This section searches 12 crystals with the Heusler structure that contain silicon for a formation energy of -0.2652 eV/atom, with a tolerance of 0.0300 eV/atom. The formation energy is calculated for each candidate in turn, with PBEsol in Quantum ESPRESSO. The candidates and their mean nearest-neighbour distance, as found in earlier calculations, are as follows.

| candidate | mean nearest-neighbour distance (Å) |
|---|---|
| Ni2OsSi | 2.4750 |
| CoNi2Si | 2.3888 |
| Mn2MoSi | 2.4762 |
| Mo2SiGe | 2.6449 |
| Ru2SiGe | 2.5581 |
| BeCo2Si | 2.2976 |
| Ir2SiGe | 2.6150 |
| VNi2Si | 2.4420 |
| Ni2ReSi | 2.4837 |
| Mn2ReSi | 2.4679 |
| MnCo2Si | 2.4078 |
| VMn2Si | 2.4243 |

For crystals with the Heusler structure that contain silicon, earlier results suggest that the formation energy is mostly higher where the mean nearest-neighbour distance is larger. The choice of candidates follows this trend. For the first candidate, Ni2OsSi, the result is 0.0835 eV/atom. To bring the value down, a crystal with a smaller mean nearest-neighbour distance is chosen: BeCo2Si, at 2.2976 Å. It gives -0.6454 eV/atom. A linear estimate places the target at a mean nearest-neighbour distance of about 2.3901 Å. The nearest candidate still available is CoNi2Si, with 2.3888 Å, and its result is -0.2824 eV/atom. That matches the target of -0.2652 eV/atom, and the search stops with this crystal.